Choosing the strain along [010] under uniaxial stress that gives ScAlCu2O4 (C2/m) a wanted transverse strain

The task is to find the strain along [010] under uniaxial stress that gives ScAlCu2O4 (C2/m) a transverse strain of 0.083 %. The result may differ from the target by 0.020 %. Each run uses r2SCAN in VASP 6.6.1. We can run calculations at the following settings only: -1, -0.5, +0.5 and +1 %.

We begin with a run at +1 %. This gives −0.194 %.

The last value was too low. It is known that a crystal that is stretched in one direction usually shrinks across it. We therefore try +0.5 %. With this setting the result is −0.097 %.

Drawing a straight line through the last two results gives about −0.43 % for the target. The nearest setting available is −0.5 %. It yields 0.096 %.

That meets the target of 0.083 %. No further runs are needed.

The runs described above are summarized in the next table. Their order is the order in which they were made.

\begin{tabular}{lr}
\hline
strain (\%) & transverse strain (\%) \\
\hline
1 & -0.194 \\
0.5 & -0.097 \\
-0.5 & 0.096 \\
\hline
\end{tabular}